Among 12 crystals with the Heusler structure that contain tin, one was sought whose linear thermal expansion coefficient at 300 K came to 14.74 ×10⁻⁶/K, to within 0.20 ×10⁻⁶/K. The candidates were calculated one by one with PET-OMAD-S, using UPET.

Earlier calculations had already given the bulk modulus for every candidate. These values are collected below.

| candidate | bulk modulus (GPa) |
|---|---|
| ScPd2Sn | 128.0 |
| Ni2AgSn | 150.7 |
| YAu2Sn | 95.9 |
| ScNi2Sn | 133.5 |
| HfNi2Sn | 155.5 |
| LiPd2Sn | 116.0 |
| LuPd2Sn | 120.4 |
| ZrNi2Sn | 148.2 |
| MgNi2Sn | 120.4 |
| LuNi2Sn | 126.0 |
| YCu2Sn | 92.6 |
| YPd2Sn | 115.5 |

In choosing among the candidates, use was made of earlier results for crystals with the Heusler structure that contain tin: those with a higher bulk modulus had mostly shown a smaller linear thermal expansion coefficient at 300 K.

A first calculation, for YCu2Sn, gave a linear thermal expansion coefficient at 300 K of 17.20 ×10⁻⁶/K.

The value lay above the target. The next candidate therefore had a higher bulk modulus: LuPd2Sn, with 120.4 GPa, which gave 18.68 ×10⁻⁶/K.

The result for LuPd2Sn moved away from the target, against the rule of thumb, so the bulk modulus was not all that counted. The search went on. As the value was above the target, HfNi2Sn was calculated next, having a higher bulk modulus, 155.5 GPa. It gave 14.65 ×10⁻⁶/K.

This crystal was therefore the one sought, and the search ended after three runs.